Here the task is to pick, out of 11 crystals of space group P3m1 that contain nitrogen, one whose formation energy is -0.959 eV/atom, within 0.060 eV/atom. Each candidate is run separately with PET-MAD-S 1.6 in UPET. The table below lists the volume per atom of each candidate, as known from earlier calculations.

```
candidate,volume per atom (Å³)
Al5In3N8,12.3
AlIn4SbN6,15.1
Ga2InB3N6,9.2
GaAs3N4,16.9
In3P2N,22.1
Al3SbPN,19.2
HgSnPN,21.1
Al3P2N,16.9
Al4GaInN6,11.4
Ga3P2N,17.2
ZrCuN2,11.8
```

The choice is guided by a trend seen in earlier results for crystals of space group P3m1 that contain nitrogen: a larger volume per atom mostly goes with a higher formation energy.

For AlIn4SbN6, the first candidate, the calculation gives -0.104 eV/atom.

To bring the value down, Al4GaInN6 is next, as its volume per atom is smaller (11.4 Å³). The result is -1.168 eV/atom.

Based on a straight line through the previous two results, a volume per atom of about 12.1 Å³ should do it. That makes Al5In3N8 (12.3 Å³) the best choice left, and it gives -0.964 eV/atom.

With that, the search is over, since this crystal meets the target within tolerance.